## Longitudinal speed of sound as the selection criterion among crystals of space group Pm-3m

This search looked for a longitudinal speed of sound of 3.7 km/s, within 0.2 km/s, among 12 crystals of space group Pm-3m. The longitudinal speed of sound was computed candidate by candidate with PET-OMAD-S in UPET.

Each candidate's volume per atom, as obtained in earlier calculations, is given in the following table.

```
candidate  volume per atom (Å³)
YRh3B                    14.252
Sc4As3P                  19.404
CsRb3I4                  50.506
Zr3NbC4                  12.221
Ba3CdF8                  17.671
K4Cl3F                   28.207
K4H3F                    20.873
RbAg3Br4                 26.700
Ca3GeN                   21.472
La3InN                   26.467
Sc3GaO                   15.889
YTi3N4                   10.557
```

Earlier results for crystals of space group Pm-3m showed that those with a larger volume per atom mostly had a lower longitudinal speed of sound. This trend guided the choice of candidates.

1. First, Ca3GeN was calculated. Its longitudinal speed of sound came out as 6.0 km/s.
2. Too high. A larger volume per atom was sought, and K4Cl3F, at 28.207 Å³, gave 4.1 km/s.
3. The result lay above the target. The next candidate, CsRb3I4, had a larger volume per atom (50.506 Å³) and gave 2.0 km/s.

The search ended without a match. Based on the results so far and the rule that guided the search, the wanted crystal was expected to have a volume per atom between 28.207 Å³ and 50.506 Å³, but no untried candidate fell in that range. The closest result was that of K4Cl3F, at 4.1 km/s.